We have 8 crystals of space group I4mm that contain chlorine and want one with an effective electron mass of 0.22 mₑ, within 0.02 mₑ. The effective electron mass is calculated for one candidate at a time, with PBEsol using GPAW. Earlier calculations already give the band gap of each candidate, as listed in the table below.

```
candidate     band gap (eV)
Ba4ICl3F4               4.6
Cs2SiCl5F               3.7
Cs2Au2I5Cl              0.4
Ba4I3ClF4               4.1
LuYCl5F                 3.8
Rb2KAsCl5F              3.4
Cs2AlInBrCl5            2.4
Cs2SnPbBrCl5            1.2
```

Earlier results for crystals of space group I4mm that contain chlorine show that those with a larger band gap mostly have a larger effective electron mass, and this guides the choice of candidates. Our first choice is Rb2KAsCl5F, and its effective electron mass turns out to be 0.87 mₑ. This is too high, so a crystal with a smaller band gap comes next: Cs2Au2I5Cl, with 0.4 eV. It gives 0.16 mₑ. A linear estimate from the two most recent results suggests a band gap of roughly 0.7 eV. The closest candidate left is Cs2SnPbBrCl5, at 1.2 eV, which yields 0.23 mₑ. That is close enough to 0.22 mₑ, and the search ends with this crystal.